Screening of crystals of space group Pbca for a specified formation energy

Which of 10 crystals of space group Pbca has a formation energy of -2.6575 eV/atom, within 0.1000 eV/atom? Candidates are calculated one by one, using MACE-MPA-0 in MACE.

Values of volume per atom from earlier calculations are available for all candidates and are given here.

| candidate | volume per atom (Å³) |
|---|---|
| GeO2 | 10.1 |
| TaO2 | 10.8 |
| ZnAs | 20.4 |
| CdSb | 30.3 |
| SnO2 | 13.1 |
| TiO2 | 11.1 |
| NiP | 12.7 |
| NbO2 | 11.3 |
| ZrO2 | 13.9 |
| ZnSb | 25.5 |

For crystals of space group Pbca, previous results indicate that the formation energy is mostly higher where the volume per atom is larger. The choice of the next candidate follows this trend.

We began with ZnSb, which gives -0.0209 eV/atom. The value exceeds the target. We therefore moved to NbO2, whose volume per atom is smaller at 11.3 Å³, and obtained -2.5578 eV/atom. This crystal meets the requirement, and no further candidates need checking.